### Searching crystals that contain oxygen for a wanted bulk modulus

We search 13 crystals that contain oxygen for a bulk modulus of 189 GPa. The tolerance is 6 GPa. Candidates are calculated one at a time with MACE-MPA-0 in MACE 0.3.16.

Previous calculations already give one property for each candidate. That property is the formation energy. The table shows it.

| candidate | structure | formation energy (eV/atom) |
|---|---|---|
| LiGaO2 | P4/mmm | -1.94 |
| CsLiNb2O6 | P4/mmm | -2.39 |
| CdO | rock salt | -1.16 |
| ZrHf2TiO2 | C2/m | -1.77 |
| ZnCd3O4 | P-43m | -1.23 |
| LaAlO3 | R-3c | -3.47 |
| K2TaRuO6 | Fm-3m | -2.07 |
| ScNbO4 | P2_1 | -3.14 |
| Hf4Ti2SiGeO16 | Pmmm | -3.14 |
| HfRuPb2O6 | Fm-3m | -1.91 |
| GaSbO4 | P3_121 | -1.57 |
| Nb2O5 | Pbam | -2.66 |
| Li3Cu5O4 | C2 | -1.00 |

Earlier results on crystals that contain oxygen help here. Where the formation energy is higher, the bulk modulus is mostly lower. The next candidate is chosen on this basis. First candidate: Nb2O5, with a bulk modulus of 37 GPa. We are below the target. We pick a crystal with a lower formation energy. That is LaAlO3, with -3.47 eV/atom, and it gives 189 GPa. This is the crystal we wanted. No further candidates are needed.